The question is which of 12 crystals that contain germanium reaches a band gap of 0.650 eV, with a tolerance of 0.100 eV. mBJ calculations in VASP test one candidate at a time. The calculations start from structures already relaxed with PBEsol. Each candidate comes with a known mean atomic mass:

| candidate | mean atomic mass (u) |
|---|---|
| SiGe3O8 (P2) | 31.16 |
| Si3GeAs4SeO (P1) | 55.15 |
| SiGe5N8 (Pm) | 35.95 |
| HfSiGeSnO8 (Imm2) | 43.83 |
| Si4Ge (R3m) | 36.99 |
| ZrTiGe2O6 (I4mm) | 38.03 |
| WGeO5 (Pmc2_1) | 48.07 |
| ScTaGe2O6 (P4/mmm) | 46.72 |
| ZrNiGe (half-Heusler) | 74.18 |
| GeSnS4 (I-4) | 53.26 |
| GeSiC2 (P-4m2) | 31.18 |
| ZnSi2GeO7 (C2) | 27.83 |

Earlier results for crystals that contain germanium link mean atomic mass and band gap: where the mean atomic mass is higher, the band gap is mostly smaller. This rule guides the search.

1. The first calculation, for GeSiC2, gives 2.340 eV.
2. Since the value is too high, ScTaGe2O6 follows, with its higher mean atomic mass of 46.72 u. The result is 1.904 eV.
3. The result is too high. Next is Si3GeAs4SeO, whose mean atomic mass is higher at 55.15 u, and it gives 0.831 eV.
4. That is too high, so a crystal with a higher mean atomic mass comes next: ZrNiGe, with 74.18 u. It gives 0.674 eV.

It is therefore the crystal that was sought, and no further candidates need checking.